For TiMo (Cmmm), the pressure is sought at which the lattice parameter c equals 4.1858 Å to within 0.0050 Å. The lattice parameter c is calculated with PET-OMat-S using UPET 0.3.1. Calculations could be carried out only at the following settings: 0, 4, 8, 12 and 16 GPa.

At 0 GPa, the result was 4.2669 Å.
It is known that pressure usually shortens the lattice parameters. As the present value is too high, the search moved to 8 GPa, which gave 4.2114 Å.
According to a linear estimate based on the last two runs, the target lies at about 11.7 GPa. The nearest possible setting is 12 GPa, and it gave 4.1880 Å.
The target is reached at 12 GPa, with 4.1880 Å, after three runs.